### Screening crystals that contain rhodium for a given maximum atomic spin moment

A maximum atomic spin moment of 1.7 μB, within 0.2 μB, is sought among 10 crystals that contain rhodium. Candidates are calculated one after another with PBE+U in VASP 6.6.1.

The volume per atom of every candidate is known from earlier calculations. It is listed in the following table.

```
candidate      structure  volume per atom (Å³)
Eu2RhIrGe2        Pmc2_1                 20.57
NaCoRhF6          P4_2nm                 12.84
GdRhC2              P4_1                 14.16
Eu3Fe2Rh6B6         Fmmm                 13.45
Zn4FeRhO7       P6_3/mmc                 11.91
Sr3Eu2Rh14B10       Fmmm                 13.94
Gd2Al9Rh3           Cmcm                 16.98
Sr3MnRhO6           C2/c                 13.87
Eu2GdRh7B2      P6_3/mmc                 16.39
LiNiRhF6          P4_2nm                 11.43
```

The search was guided by earlier results for crystals that contain rhodium. In these, the maximum atomic spin moment is mostly larger where the volume per atom is larger. Eu2RhIrGe2 is calculated first. Its maximum atomic spin moment comes out as 6.7 μB. This is too high. A crystal with a smaller volume per atom is next. This is Sr3MnRhO6, with a volume per atom of 13.87 Å³. It gives 4.0 μB. The result is above the target. So the next candidate has a smaller volume per atom: LiNiRhF6, at 11.43 Å³. It gives 1.8 μB. This crystal is therefore the one sought.